### Search over share of B replaced by Al for a chosen mean nearest-neighbour distance of BN (single layer)

I want to know at which share of B replaced by Al the mean nearest-neighbour distance of BN (single layer) reaches 1.506 Å, within 0.008 Å. I answer this with MACE-MPA-0 calculations in MACE. The available runs cover 0, 25, 50, 75 and 100 % and nothing in between.

My first calculation is at 50 %. It gives 1.532 Å. The result lies above the target. I do not yet know which way to go, so I try 0 %, which gives 1.444 Å. A straight line through the last two runs reaches the target at about 35 %. The nearest setting available is 25 %, which gives 1.490 Å. This search has no successful setting. Between the neighbouring settings 25 % and 50 % the result passes the target of 1.506 Å, but neither run lands within the tolerance. I record 25 %, at 1.490 Å, as the closest. A straight line between the two results crosses the target at about 35 %.